Task: find the pressure at which the mean nearest-neighbour distance of In2Cu (Amm2) reaches 2.711 Å, within 0.001 Å. Calculations use PET-OMAD-S in UPET 0.3.1. The run grid is fixed at 0, 0.5, 1, 1.5 and 2 GPa. Points between these settings cannot be run.

First run, at 0 GPa: 2.732 Å.

Current result: too high. From physics, pressure usually brings the atoms closer together. So the search moves to 0.5 GPa. Result: 2.726 Å.

Moving the right way, but not yet there. Next run: 1 GPa. It gives 2.721 Å.

A straight line through the last two runs reaches the target at about 2.00 GPa. The nearest available setting is 2 GPa. It gives 2.711 Å.

The result is close enough to 2.711 Å. The search ends here, after four runs.